### Biaxial strain in the (001) plane and the minimum direct gap of Ba2Cd2BiAsF2 (P4mm)

For Ba2Cd2BiAsF2 (P4mm), the biaxial strain in the (001) plane is varied until the minimum direct gap reaches 0.45 eV, within 0.01 eV. Each value comes from PBE in VASP. Only the settings -1, -0.5, 0, +0.5 and +1 % are available for runs.

Starting at 0 %, the result is 0.48 eV. The result lies above the target. To find the direction, a second run at -0.5 % follows, giving 0.52 eV. The last two runs, joined by a straight line, point to about +0.37 %. The closest setting we can use is +0.5 %, giving 0.44 eV. This is within the tolerance, so the search ends.

The table below lists all runs described above, in the order in which they were made.

```
strain (%)  minimum direct gap (eV)
0                              0.48
-0.5                           0.52
0.5                            0.44
```